Which of 10 crystals of three elements has a maximum zone-centre phonon frequency without LO shift of 1063.1 cm⁻¹, within 20.0 cm⁻¹? To answer this, the maximum zone-centre phonon frequency without LO shift is computed for each candidate in turn, with r2SCAN in the unnamed plane-wave code.

The mean nearest-neighbour distance of each candidate, known from earlier calculations, is listed in the following table.

| candidate | structure | mean nearest-neighbour distance (Å) |
|---|---|---|
| LiInS2 | I-42d | 2.4483 |
| WMoO6 | P4cc | 1.8053 |
| BSbP2 | P3m1 | 2.1655 |
| LiAuO | Fddd | 1.9957 |
| Sc2AlN3 | R3 | 1.9876 |
| In2SiF6 | Fm-3m | 1.9908 |
| Sn2SN2 | P6_3/mmc | 2.2659 |
| NaZnGe | P4/nmm | 2.7354 |
| Al3NiCu | P3m1 | 2.4257 |
| Ba3Ta2O8 | R-3m | 2.0309 |

Earlier results for crystals of three elements show that a larger mean nearest-neighbour distance mostly goes with a lower maximum zone-centre phonon frequency without LO shift. This tendency guided the choice of candidates. LiInS2 is calculated first and gives 373.1 cm⁻¹. Since the result is too low, WMoO6 is chosen next for its smaller mean nearest-neighbour distance of 1.8053 Å. Its calculated value is 1053.4 cm⁻¹. Its value lies within the tolerance, and it is thus the crystal sought.